### Finding the share of As replaced by P that gives Al2SbAs (R3m) a chosen volume per atom

The volume per atom of Al2SbAs (R3m) is to be brought to 26.218 Å³, within 0.080 Å³, by choosing the share of As replaced by P. PBE calculations in the unnamed code are used. Runs can be made at 0, 33.3, 66.7 and 100 % only.

The first run, at 66.7 %, gives 25.716 Å³.

This is too low. One run does not show which way to go. A second run is made at 33.3 %. It gives 26.222 Å³. This is within the tolerance, and the search ended.